Finding a target elastic constant C11 among crystals of three elements

Among 13 crystals of three elements, we look for one with an elastic constant C11 of 50 GPa, within 4 GPa. We calculate candidates one by one with PBE+D3 in SIESTA 5.4.2.

From earlier calculations, each candidate has the following formation energy:

| candidate | structure | formation energy (eV/atom) |
|---|---|---|
| LiAuO | I4/mmm | -0.98 |
| Al5As3P2 | R3m | -0.56 |
| Ca3Se2S | P-6m2 | -2.19 |
| CsNaF2 | P4/mmm | -2.72 |
| CsKF2 | P4/mmm | -2.92 |
| CsAgF2 | P4/mmm | -1.84 |
| GaInSe2 | R3m | -0.58 |
| CaMgGe | half-Heusler | -0.55 |
| Mg4TeSe3 | P-43m | -1.17 |
| Cd2HgTe3 | P3m1 | -0.29 |
| MgHgI4 | P-4m2 | -0.98 |
| CsRbF2 | P4/mmm | -2.95 |
| MgHgS2 | P-4m2 | -0.95 |

Earlier results for crystals of three elements show that those with a higher formation energy mostly have a higher elastic constant C11. We use this to guide the choice.

We begin the search with Cd2HgTe3 and obtain 56 GPa. We need a lower value, so we choose CaMgGe, with a lower formation energy of -0.55 eV/atom. Its result is 92 GPa. The value for CaMgGe departs from the target, against expectation. We keep in mind that the formation energy is only a guide, and go on. Since the value lies above the target, we move to a lower formation energy and take CsAgF2, at -1.84 eV/atom. It yields 49 GPa. The search ends at CsAgF2: it gives 49 GPa, close enough to 50 GPa.